A scan over the strain along [11-20] under uniaxial stress to reach a wanted uniaxial stress for SiTe2 (CdI2 type)

For SiTe2 (CdI2 type), we look for the strain along [11-20] under uniaxial stress at which the uniaxial stress comes to 0.46 GPa within 0.10 GPa. All runs use BEEF-vdW and are done in VASP. Runs can be done at -3, -1.5, +1.5 and +3 %, but not at any setting in between or beyond.

The search begins at +3 %, with a result of 0.76 GPa.

The current result is too high. Given that more stretching needs more tensile stress, the setting +1.5 % is the sensible next step, and it yields 0.50 GPa. That is close enough to the target of 0.46 GPa, so the search ends after two runs.